# On locating a prescribed effective hole mass among crystals of space group P4/mmm that contain iodine

It is asked which of 12 crystals of space group P4/mmm that contain iodine has an effective hole mass of 0.6 mₑ, within 0.1 mₑ. The effective hole mass is calculated with PBEsol in GPAW for one candidate at a time.

Values of the band gap are available from earlier calculations for all candidates and are summarised in the following table.

| candidate | band gap (eV) |
|---|---|
| NaTlI2 | 1.79 |
| Li2SnPbI6 | 0.45 |
| Rb2SnPbI6 | 0.52 |
| TlPbI2Br | 1.04 |
| CsNaPb2I6 | 1.16 |
| Na3I2Br | 2.06 |
| K3I2Br | 3.18 |
| CsGeI2F | 0.51 |
| Cs3I2Br | 3.79 |
| Tl2IBr | 1.42 |
| SrAg4Se2I2 | 0.93 |
| Rb3I2Br | 3.33 |

Among crystals of space group P4/mmm that contain iodine, earlier results indicate that the effective hole mass is mostly larger where the band gap is larger. The candidates are selected with this in mind.

1. The calculation is first performed for Rb3I2Br, yielding an effective hole mass of 0.9 mₑ.
2. The value is too high. The next candidate is therefore Na3I2Br, whose band gap is smaller, at 2.06 eV, and for which 0.7 mₑ is obtained.

This crystal meets the target of 0.6 mₑ within the tolerance and is thus the one that was sought. The search required two runs.